The goal is to find the strain along [0001] under uniaxial stress at which the volume per atom for Y2Sc2InN5 (R3m) comes to 12.546 Å³, within 0.008 Å³. I ran PET-OMAD-S calculations in UPET 0.3.1 at several settings. For reference, the setup only allows runs at -2.25, -1.5, -0.75 and 0 %.

The first run, at 0 %, gives 12.657 Å³.

The current value is too high, and stretching a crystal usually gives it more volume. That makes -1.5 % the sensible next step. It gave 12.548 Å³.

Good enough, as it's inside the tolerance, and the search ends there.